Here, 10 crystals that contain yttrium are candidates. One of them should have a maximum zone-centre phonon frequency without LO shift of 719.1 cm⁻¹, within 10.0 cm⁻¹. The candidates are calculated one by one with SevenNet-l3i5, using SevenNet.

Earlier work provides volume per atom for each candidate, as listed in the following table.

```
candidate          volume per atom (Å³)
LaYSc2O6 (Cm)                      13.6
LuYAl2O6 (P4/mmm)                  10.1
YGa2InO6 (Cm)                      12.8
YCd4PO4 (P4/mmm)                   16.9
NaYMn2O6 (P-6m2)                   11.5
YScAl2N4 (P2/m)                    10.8
Y3CF5 (P-62m)                      14.4
YNbS2O2 (P-4m2)                    16.7
Lu2YBiO6 (P4/mmm)                  14.9
Y2ScAlN4 (I4/mmm)                  12.8
```

For crystals that contain yttrium, earlier results indicate that a larger volume per atom mostly goes with a lower maximum zone-centre phonon frequency without LO shift. The candidates are chosen with this in mind.

1. The first candidate is Y2ScAlN4. Its maximum zone-centre phonon frequency without LO shift comes out as 620.8 cm⁻¹.
2. Too low a value is found. Next comes YScAl2N4, whose volume per atom is smaller, at 10.8 Å³. The result is 715.7 cm⁻¹.

The crystal sought has therefore been found.